At what pressure is the Poisson's ratio of LiCl (rock salt) equal to 0.2521, within 0.0010? We settle this with PBE calculations in Quantum ESPRESSO 7.5. In this set of calculations, runs are possible at 0, 2.5, 5 and 7.5 GPa and nowhere in between.

Starting at 0 GPa, we obtain 0.2361. We started at the edge of the range and landed too low. From here the search can only go one way, so we try 2.5 GPa. This gives 0.2443. A linear estimate from the last two points puts the target near 4.9 GPa, so we run at 5 GPa, the closest setting, and get 0.2520. That meets the target, so we stop after three runs.